This section searches 13 crystals of space group R-3m for a formation energy of -1.4360 eV/atom, with a tolerance of 0.0800 eV/atom. We compute the formation energy of one candidate after another with LDA in CP2K 2026.2. For every candidate the mean atomic mass is already known. The table gives it.

```json
[
  {"candidate": "Mg4GaSb", "mean atomic mass (u)": 48.12},
  {"candidate": "Bi8Te9", "mean atomic mass (u)": 165.90},
  {"candidate": "Sb8Te9", "mean atomic mass (u)": 124.85},
  {"candidate": "Cs2CdS2O6", "mean atomic mass (u)": 48.94},
  {"candidate": "V2CO", "mean atomic mass (u)": 32.47},
  {"candidate": "As8Te9", "mean atomic mass (u)": 102.81},
  {"candidate": "Pb2SeS", "mean atomic mass (u)": 131.36},
  {"candidate": "SnC", "mean atomic mass (u)": 65.36},
  {"candidate": "ZnGeTe2", "mean atomic mass (u)": 98.30},
  {"candidate": "Ga4P3", "mean atomic mass (u)": 53.12},
  {"candidate": "Y2ScAlN4", "mean atomic mass (u)": 38.22},
  {"candidate": "Ga3Sn5", "mean atomic mass (u)": 100.34},
  {"candidate": "K2Sn2O3", "mean atomic mass (u)": 51.94}
]
```

Among crystals of space group R-3m, a higher mean atomic mass mostly goes with a higher formation energy, as earlier results show. The search uses this relation to choose its candidates. A first calculation, for ZnGeTe2, returns -0.1152 eV/atom. This result is too high, so we turn to a crystal with a lower mean atomic mass: V2CO, whose mean atomic mass is 32.47 u. It gives -1.3849 eV/atom. Here the result agrees with the target of -1.4360 eV/atom, which identifies this crystal as the one sought.